**Choice of pressure for a set mean nearest-neighbour distance of GeSiC2 (P3m1)**

The question is at which pressure the mean nearest-neighbour distance of GeSiC2 (P3m1) reaches 1.9216 Å, within 0.0010 Å. Calculations with SevenNet-l3i5 in SevenNet 0.13.0 answer it. Only the settings 0, 2, 4 and 8 GPa are available for runs.

The first run, at 0 GPa, gives 1.9282 Å.

It is known that pressure usually brings the atoms closer together. The value reached so far is too high. The next run therefore uses 4 GPa. Its result is 1.9166 Å.

A linear estimate from the last two runs puts the target near 2.3 GPa. The run is made at 2 GPa, the closest setting. The result is 1.9223 Å.

The result matches the target of 1.9216 Å within the tolerance. The search stops after three runs.